Controlling the density of HfMoP2 (Imm2) through the strain along [100] under uniaxial stress

We searched for the strain along [100] under uniaxial stress that brought the density of HfMoP2 (Imm2) to 8.68 g/cm³, within 0.01 g/cm³, using PBE calculations performed with VASP. The grid of settings comprised -3.6, -2.4, -1.2 and 0 % only.

The initial setting was 0 %, giving 8.65 g/cm³. The result was too low. It is known that stretching a crystal usually lowers its density. The search therefore moved to -1.2 %, and this run gave 8.68 g/cm³. This was within the tolerance, and the search ended.